### Which of the crystals that contain nickel has the wanted formation energy

Which of 11 crystals that contain nickel has a formation energy of -0.3776 eV/atom, within 0.0100 eV/atom? The formation energy is calculated for one candidate at a time, with r2SCAN in VASP. For each candidate, the mean nearest-neighbour distance is already known from earlier calculations. The values are:

| candidate | structure | mean nearest-neighbour distance (Å) |
|---|---|---|
| Fe3Co2Ni6Pt | Pm | 2.4636 |
| CoNiPdSi6 | P3m1 | 2.3078 |
| NiSi | rock salt | 2.3521 |
| Co3NiRuSi10 | Cm | 2.3039 |
| Co2NiRuSi8 | C2/m | 2.3048 |
| Co2NiPdSi4 | P1 | 2.3400 |
| NiPt4W2Si5 | Pm | 2.4275 |
| Ni3Sn | Cu3Au type | 2.6087 |
| Co3Ni2Si10 | Immm | 2.2824 |
| NiS | R3m | 2.2457 |
| CoNiPt2Si2 | R3m | 2.3170 |

Earlier results for crystals that contain nickel show a trend. Those with a larger mean nearest-neighbour distance mostly have a higher formation energy. This guides the choice of the next candidate. Fe3Co2Ni6Pt is calculated first. It gives -0.0918 eV/atom. That is too high. Next comes a crystal with a smaller mean nearest-neighbour distance: Co3NiRuSi10, at 2.3039 Å. It gives -0.3901 eV/atom. A straight line through the last two results puts the target at a mean nearest-neighbour distance of about 2.3106 Å. CoNiPdSi6 comes nearest among those left, at 2.3078 Å. It gives -0.3162 eV/atom. The value is too high, so the search moves to a smaller mean nearest-neighbour distance. Co2NiRuSi8 has 2.3048 Å, and its result is -0.3805 eV/atom. This crystal fits. The search is complete after four runs.